Screening crystals of space group R-3m that contain copper for a prescribed maximum zone-centre phonon frequency without LO shift

Which of 10 crystals of space group R-3m that contain copper has a maximum zone-centre phonon frequency without LO shift of 170.14 cm⁻¹, within 20.00 cm⁻¹? Candidates are calculated one at a time with SevenNet-l3i5 in SevenNet 0.13.0. The mean atomic mass is available for all candidates and appears in the following table.

| candidate | mean atomic mass (u) |
|---|---|
| Cu2SeO | 56 |
| Co6Cu | 60 |
| CoNiCu4 | 62 |
| InCu3O2 | 56 |
| NbCu | 78 |
| Al4CuRu | 45 |
| Co3Cu3Sn2 | 76 |
| Cu3AuO2 | 70 |
| InCuO2 | 53 |
| Al2Cu3Ag3 | 71 |

We rely on a trend found in earlier results for crystals of space group R-3m that contain copper. A higher mean atomic mass there mostly comes with a lower maximum zone-centre phonon frequency without LO shift. This trend informs which candidate to try. For Cu2SeO, the first candidate, the maximum zone-centre phonon frequency without LO shift is 250.48 cm⁻¹. The value lies above the target. The next choice is Co6Cu, with a higher mean atomic mass of 60 u. It gives 281.99 cm⁻¹. The value for Co6Cu went the wrong way. This shows that the mean atomic mass is not the only factor. Since the value is too high, Al2Cu3Ag3 is taken next for its higher mean atomic mass of 71 u. The result is 240.89 cm⁻¹. Too high a result calls for a higher mean atomic mass. The candidate Co3Cu3Sn2, at 76 u, gives 236.43 cm⁻¹. The result is above the target. A higher mean atomic mass is chosen next: NbCu, with 78 u, which gives 174.86 cm⁻¹. This value is within the tolerance. The search ends with this crystal, after five runs.